**Thickness of a film with (11-20) faces needed to reach a target minimum direct gap for Al2PN (P3m1)**

For Al2PN (P3m1), runs with PBEsol in Quantum ESPRESSO search for the thickness of a film with (11-20) faces that brings the minimum direct gap to 1.51 eV, within 0.03 eV. Sampling is restricted to 3.5, 5.2, 6.9 and 8.6 Å, with nothing in between.

At 5.2 Å, the first run gives 1.59 eV.
That is too high, and one run does not show which way to go, so a second run follows at 8.6 Å. It gives 1.08 eV.
With the target between the values at 5.2 Å and 8.6 Å, the next run at 6.9 Å gives 1.51 eV.
The target of 1.51 eV is met within the tolerance, and the search is complete after three runs.